Crystals that contain tantalum: search for a crystal with the required density

This record covers a search among 9 crystals that contain tantalum for a density of 7.73 g/cm³ within 0.30 g/cm³. The density of each candidate was calculated individually, using PET-OMat-S in UPET 0.3.1.

The table below gives the known mean atomic mass for every candidate.

```
candidate          mean atomic mass (u)
TiTaC2 (R3m)                      63.21
TaVTeSe7 (P1)                     91.23
Hf2TaNbSi4 (Pmmm)                 92.90
ZrTaCu2 (Pmma)                    99.82
Ta4VC5 (R-3m)                     83.48
TaIrSi (Pnma)                    133.75
Ta3BeGa (Cmmm)                   124.32
Ta8Ni3Pt (I4/m)                  151.56
ZrTaN (P4/nmm)                    95.39
```

The choice was guided by earlier results for crystals that contain tantalum, among which a higher mean atomic mass mostly went with a higher density.

The first candidate was Hf2TaNbSi4, with a density of 9.17 g/cm³.

To bring the value down, a lower mean atomic mass was needed. Ta4VC5, at 83.48 u, was calculated and returned 12.82 g/cm³.

Ta4VC5 did not follow the rule of thumb: its result moved away from the target. The mean atomic mass alone was therefore not decisive, and further candidates were calculated. Since the value exceeded the target, TiTaC2 was chosen for its lower mean atomic mass of 63.21 u. The result was 7.65 g/cm³.

This crystal fulfilled the target, 7.73 g/cm³, and the search ended after three runs.